At which thickness of a film with (110) faces does the electron affinity of RbKIBr (P4/mmm) come to 1.243 eV? The tolerance is 0.006 eV. To answer this, I ran r2SCAN calculations in VASP 6.6.1. Results can be computed for 3.5, 6.9, 10.4 and 13.8 Å, but not for any other setting.

I started at 3.5 Å. This gives 1.126 eV.

The first result, taken at the outermost setting, was under the target. The search can only move one way from there, so 10.4 Å followed, giving 1.242 eV.

The target of 1.243 eV is met within the tolerance. The search took two runs.